Screening crystals that contain cadmium for a target transverse speed of sound

The transverse speed of sound is to be calculated, candidate by candidate, for 11 crystals that contain cadmium until one matches 2.7 km/s within 0.1 km/s. All runs use PBEsol in GPAW.

Known values of mean atomic mass for the candidates are as follows.

```
candidate	mean atomic mass (u)
Mg4ZnCdO6 (P2/m)	30.92
CsRbCd2Br6 (Fm-3m)	92.26
Cd5Te4Se (R3m)	115.14
CdTe (zinc blende)	120.00
Mg4CdO5 (Immm)	28.96
CdGeH2O4 (Pm)	31.38
Cd3SnS4 (Pm-3m)	73.02
ZrCd2 (cubic Laves)	105.35
CdHg2Se3 (Cmc2_1)	125.08
BeCdGe2As4 (I-4)	70.80
MgCd2Te2Se (P3m1)	97.22
```

Guided by earlier results for crystals that contain cadmium, in which the transverse speed of sound is mostly lower where the mean atomic mass is higher, the search proceeds accordingly.

1. We start with CdTe, which gives 1.6 km/s.
2. This is too low, so a crystal with a lower mean atomic mass follows: Cd3SnS4, with 73.02 u. It gives 2.4 km/s.
3. Since the value lies below the target, we choose BeCdGe2As4, a crystal with a lower mean atomic mass (70.80 u). It returns 2.7 km/s.

This crystal meets the target of 2.7 km/s within the tolerance, so the search stops here.